**Finding the biaxial strain in the (0001) plane that gives FePd (R-3m) a target volume per atom**

Calculations with MACE-MPA-0 in MACE 0.3.16 are used to find out at which biaxial strain in the (0001) plane the volume per atom of FePd (R-3m) equals 13.54 Å³, to within 0.04 Å³. Calculations are possible at -3, -2, -1 and 0 %. Settings in between these values are not covered.

The starting point is 0 %, and the result there is 14.09 Å³. The current result is too high. Since stretching a crystal usually gives it more volume, the next setting is chosen on the side that corrects this, which is −2 %. It gives 13.67 Å³. A straight line through the last two runs reaches the target at about −2.6 %. The nearest available setting is −3 %, which gives 13.46 Å³. No available setting meets the tolerance. The neighbouring settings −3 % and −2 % give results on either side of 13.54 Å³, and of the two, −3 % comes closest with 13.46 Å³. Interpolating linearly between them places the target near −2.6 %.

Each run mentioned above is summarised in the table that follows, in the order it was made.

```
strain (%)	volume per atom (Å³)
0	14.09
-2	13.67
-3	13.46
```